For Sc3Al4GaN8 (Cm), the biaxial strain in the (010) plane is sought at which the volume per atom equals 12.07 Å³ to within 0.03 Å³. The calculations employ r2SCAN and were run in VASP. Runs are possible at -2, -1, 0, +1 and +2 % and at no other settings.

The initial run was made at 0 % and produced 11.92 Å³. The value obtained so far is too low. Since stretching a crystal usually gives it more volume, the next run was made at +1 %, which gives 12.07 Å³. This value agrees with the target of 12.07 Å³ within the tolerance, and the search ends here.